Target electron affinity within a set of films that contain oxygen

Using PBE in the unnamed plane-wave code, we calculate the electron affinity of 10 films that contain oxygen one by one until one reaches 3.678 eV within 0.090 eV. The band gap of each candidate is known from earlier calculations:

```
candidate	crystal structure	film	band gap (eV)
Sr2HfSnO6(100)	I4/m	11.5 Å	2.660
GaCuO2(10-10)	P6_3/mmc	10.5 Å	0.573
SnO2(0001)	P3_221	10.6 Å	1.776
MgO(110)	rock salt	19.3 Å	2.143
Sc4Se2SO3(100)	C2	4.4 Å	1.767
BAsO4(100)	I-4	6.9 Å	3.330
In2CO(11-20)	R3m	3.7 Å	0.446
Zn2CdO3(100)	Cmc2_1	5.1 Å	1.491
Mg3Zn2O5(010)	Immm	4.3 Å	2.270
Na3BiO4(100)	I-42m	13.1 Å	0.722
```

Earlier results show that for films that contain oxygen the band gap and the electron affinity mostly move in opposite directions: a larger band gap, a smaller electron affinity. The choice follows this rule.

The first candidate is Zn2CdO3(100), with an electron affinity of 4.880 eV. Above target. The next candidate, Sr2HfSnO6(100), has a larger band gap of 2.660 eV and gives 3.334 eV. A straight line through the last two results puts the target at a band gap of about 2.400 eV. Of the remaining candidates, Mg3Zn2O5(010) comes nearest (2.270 eV) and gives 2.942 eV. The result for Mg3Zn2O5(010) moved away from the target, against the rule of thumb, so band gap is not all that counts. The search continues. Since the value is too low, we pick Sc4Se2SO3(100), whose band gap is smaller at 1.767 eV. The result is 3.645 eV. This is the crystal that was looked for, and the search ends.